The task is to find, among 8 crystals of space group Cm that contain germanium, one whose formation energy is −0.29 eV/atom within 0.03 eV/atom. The formation energy comes from PBEsol calculations in GPAW 26.7.0, run for one candidate at a time.

The table lists the mean nearest-neighbour distance for each candidate, as obtained in earlier calculations.

| candidate | mean nearest-neighbour distance (Å) |
|---|---|
| SiGe4SnC6 | 1.96 |
| Cu2GeSe3 | 2.37 |
| Si4GeSnC6 | 1.91 |
| VW2Si3Ge3 | 2.59 |
| Cu2GeTe3 | 2.54 |
| Si3Ge2Sn | 2.42 |
| Cu2GeS3 | 2.24 |
| GeC | 1.85 |

The choice follows a trend seen in earlier results for crystals of space group Cm that contain germanium: those with a larger mean nearest-neighbour distance mostly have a lower formation energy. First up is GeC. Its formation energy comes out at 0.76 eV/atom. The last result lies above the target. Going to a larger mean nearest-neighbour distance, the choice is Cu2GeTe3 with 2.54 Å, giving −0.03 eV/atom. To bring the value down, the next candidate has a larger mean nearest-neighbour distance: VW2Si3Ge3 (2.59 Å). The result is −0.27 eV/atom. That matches the target within the tolerance, so the search stops with this crystal.